## Screening crystals that contain oxygen for a target minimum direct gap

Among 16 crystals that contain oxygen, one is wanted with a minimum direct gap of 4.3 eV, give or take 0.1 eV. The minimum direct gap comes from PBE calculations in GPAW, run for one candidate at a time.

From earlier calculations, the candidates have the following values of formation energy.

\begin{tabular}{lr}
\hline
candidate & formation energy (eV/atom) \\
\hline
ZrMnO3 (R-3) & -2.522 \\
BaNb2Bi2O11 (R-3m) & -1.750 \\
Ti3SnO8 (P3m1) & -2.566 \\
TiGe2O6 (C222) & -2.013 \\
YMg4NbO8 (I-4) & -2.689 \\
Mg3Zn2O5 (C2/m) & -2.126 \\
ZrTiMn2O6 (R3) & -2.433 \\
WMoO6 (P4/n) & -2.034 \\
LaLuO3 (P2\_1/m) & -3.378 \\
BaSrZrTiO6 (F-43m) & -3.178 \\
Sr2HfPbO6 (Fm-3m) & -2.449 \\
HfTi3O8 (Immm) & -3.087 \\
CaZrO3 (I4/mcm) & -3.249 \\
ZrHfO4 (Pban) & -3.414 \\
Sc2Si2O7 (C2/m) & -3.112 \\
MgZn2CdO4 (P-42m) & -1.587 \\
\hline
\end{tabular}

Earlier results for crystals that contain oxygen show that those with a higher formation energy mostly have a smaller minimum direct gap, which helps guide the choice.

The first candidate is ZrMnO3, and its minimum direct gap comes out as 2.2 eV. That is too low, so the next candidate has a lower formation energy: LaLuO3, with −3.378 eV/atom. It gives 4.1 eV. The value falls short, so the search turns to ZrHfO4, whose formation energy is lower at −3.414 eV/atom. Its result is 4.3 eV. So this is the crystal in question, and the search stops after three runs.